Task: among 8 crystals that contain oxygen, find one with a density of states near the Fermi level of 0.09 states/eV per atom, within 0.02 states/eV per atom. Method: PBE. Program: GPAW with local orbitals. One candidate per run. The structures used here come from a relaxation with PBEsol. That step came first. Each candidate's mean atomic mass is already available:

| candidate | structure | mean atomic mass (u) |
|---|---|---|
| Sc2CO | P-6m2 | 29.5 |
| Ga2CO | P-6m2 | 41.9 |
| BiFeO3 | R3m | 62.6 |
| TiBiO3 | R3m | 61.0 |
| IrO2 | rutile | 74.7 |
| V2O3 | R-3m | 30.0 |
| In2CO | P-6m2 | 64.4 |
| Ti2O | CdI2 type | 37.2 |

Among crystals that contain oxygen, a higher mean atomic mass mostly goes with a higher density of states near the Fermi level, according to earlier results. We use this to choose the next candidate.

The first candidate, In2CO, gives 0.12 states/eV per atom. The last result is too high, so the search moves to a lower mean atomic mass. BiFeO3 (62.6 u) gives 0.60 states/eV per atom. This step went away from the target, although the rule of thumb said otherwise. So the mean atomic mass does not explain everything. BiFeO3 is set aside, and the search continues. To bring the value down, a crystal with a lower mean atomic mass is needed. Sc2CO, with a mean atomic mass of 29.5 u, gives 0.07 states/eV per atom. The candidate Sc2CO gives 0.07 states/eV per atom, which meets the target of 0.09 states/eV per atom. The search used three runs.